# Matching a required mean nearest-neighbour distance within crystals that contain gold

Goal: among 9 crystals that contain gold, find one with a mean nearest-neighbour distance of 2.892 Å within 0.030 Å. The mean nearest-neighbour distance is computed with MACE-MPA-0 in MACE 0.3.16 for one candidate after another.

I start from the mean atomic mass, which is available for all candidates:

```
candidate,structure,mean atomic mass (u)
ZrMnInAu,P4mm,114.5
In4AuPdSb4,C222,125.0
Al3CoAu,P3m1,67.4
KLi2AuO2,Imm2,47.0
Au3Pt3W2,P4mm,193.0
InAu,WC type,155.9
HfAu2Sn,Heusler,172.8
AuSn2BiO6,Pmm2,73.9
NiAu2Sn,F-43m,142.8
```

Earlier results for crystals that contain gold show that those with a higher mean atomic mass mostly have a larger mean nearest-neighbour distance. I used this to guide the choice. Starting with In4AuPdSb4, I obtain a mean nearest-neighbour distance of 2.856 Å. The value lies below the target, which points to a higher mean atomic mass. The next candidate is NiAu2Sn, with 142.8 u, and it yields 2.824 Å. With NiAu2Sn the result moved away from the target. So mean atomic mass alone does not settle it, and I continue. Since the result is below the target, I picked a crystal with a higher mean atomic mass: InAu, at 155.9 u. It gives 2.872 Å. That matches the target of 2.892 Å, and the search ends after three runs.